What biaxial strain in the (10-10) plane brings the volume per atom of K5AuAs2 (P6_3/mmc) to 34.9 Å³, within 0.1 Å³? This was settled by calculations with CHGNet 0.3.0, using the chgnet package. Runs can only be carried out at the following settings: -0.8, 0, +0.8 and +1.6 %.

A first run was made at 0 % and gave 35.2 Å³. So far the value is too high. The next setting, −0.8 %, was picked on the side indicated by the fact that stretching a crystal usually gives it more volume, and it gave 34.9 Å³. This lies within the tolerance, and the search was stopped after two runs.